The maximum zone-centre phonon frequency without LO shift of ScTaO4 (Pc) depends on the pressure. We look for the pressure that gives 801.58 cm⁻¹, within 1.00 cm⁻¹. For this we run PBEsol calculations in VASP. The calculations can be done only at 0, 3, 6 and 12 GPa.

We start at 0 GPa. The result is 791.89 cm⁻¹. The first run used the setting at one end of the range, and its result was too low. Only settings on one side of it are left. The next run uses 6 GPa. It gives 805.51 cm⁻¹.

Draw a straight line through the last two results. It meets the target near 4.3 GPa. The closest setting we can use is 3 GPa, which gives 799.24 cm⁻¹. The settings 3 GPa and 6 GPa sit next to each other, and 801.58 cm⁻¹ lies between their results. The tolerance is not met by either. The nearest result is 799.24 cm⁻¹, from 3 GPa. A straight line through both results crosses 801.58 cm⁻¹ at about 4.1 GPa.